Using r2SCAN in the unnamed plane-wave code, we look for the share of Ge replaced by Si at which MgCo6Ge6 (P6/mmm) has a volume per atom of 11.792 Å³, give or take 0.060 Å³. Calculations are only available at the following settings: 0, 33.3, 66.7, 83.3 and 100 %.

The first run, at 33.3 %, gives 12.374 Å³. The value is too high. With a single run we cannot yet tell the direction, so the next run is at 0 %, which gives 12.776 Å³. The linear estimate from the last two runs is about 82 %. The nearest setting we can use is 83.3 %, and it gives 11.810 Å³. This is close enough to the target of 11.792 Å³, and the search ends after three runs.